We want the volume per atom of ZrHf3N4 (R-3m) to come to 12.23 Å³, within 0.02 Å³, by changing the biaxial strain in the (10-10) plane. Calculations with SevenNet-l3i5 in SevenNet show when it does. Keep in mind that runs can be done at 0, +1, +2 and +3 % and nowhere in between.

We start at 0 % and get 11.83 Å³. The current value is too low. Since stretching a crystal usually gives it more volume, we choose +1 %, and the result is 11.96 Å³. From the last two runs, a linear estimate puts the target at about +3.1 %. At +3 %, the nearest available setting, the result is 12.22 Å³. This is within the tolerance, so the search stops here.

The runs described above appear below in the same order as they were made.

| strain (%) | volume per atom (Å³) |
|---|---|
| 0 | 11.83 |
| 1 | 11.96 |
| 3 | 12.22 |